## How the strain along [1-100] under uniaxial stress controls the uniaxial stress of GdYO3 (P3m1)

In this exercise we ask at which strain along [1-100] under uniaxial stress the uniaxial stress of GdYO3 (P3m1) reaches -1.1 GPa, within 0.2 GPa. We answer the question with PBEsol calculations in VASP 6.6.1. You are limited to the settings -2, -1, +1 and +2 %, and no runs can be made at values in between.

Our first run is at +2 %, and it comes out at 1.5 GPa.

Since the value is too high and more stretching needs more tensile stress, there is no need to test settings on the other side. The next run, at +1 %, produces 0.8 GPa.

The linear estimate based on the last two runs is about -1.7 %. Since -2 % is the nearest setting we have, we run there and find -2.1 GPa.

A straight line through the last two runs reaches the target at about -1.0 %. The nearest available setting is -1 %, and it gives -1.0 GPa.

This meets the target of -1.1 GPa within the tolerance, and the search is complete.